Among 12 crystals of four elements, I looked for one with a transverse speed of sound of 2.948 km/s to within 0.050 km/s, running PET-OMat-S+D3(BJ) in UPET on one candidate after the other.

The mean nearest-neighbour distance of each candidate is already known from earlier calculations:

\begin{tabular}{lrr}
\hline
candidate & structure & mean nearest-neighbour distance (Å) \\
\hline
Al2Ga5InSb8 & Cm & 2.67 \\
Mn3HgSeS3 & Pm & 2.44 \\
K3Cr2CuO8 & P-3m1 & 1.92 \\
Zn3CdSeS3 & R3m & 2.38 \\
Mg6Te2Se3S & P3m1 & 2.57 \\
Si2Ge3SnN8 & Pm & 1.80 \\
ZnBeTeSe & P3m1 & 2.33 \\
AlInBiP & R3m & 2.50 \\
InBAsP & R3m & 2.14 \\
YAlIn2N4 & Ama2 & 2.01 \\
Zn3Cd3Te4S2 & Pm & 2.55 \\
Ga4Sb2AsP & I-42m & 2.47 \\
\hline
\end{tabular}

For crystals of four elements, earlier results link a larger mean nearest-neighbour distance to a lower transverse speed of sound in most cases. This is used to pick the next candidate. I started with Si2Ge3SnN8 and got a transverse speed of sound of 3.732 km/s. That is too high, so the next pick has a larger mean nearest-neighbour distance: InBAsP, with 2.14 Å. It gives 2.955 km/s. With this result inside the tolerance, the search is complete after two runs.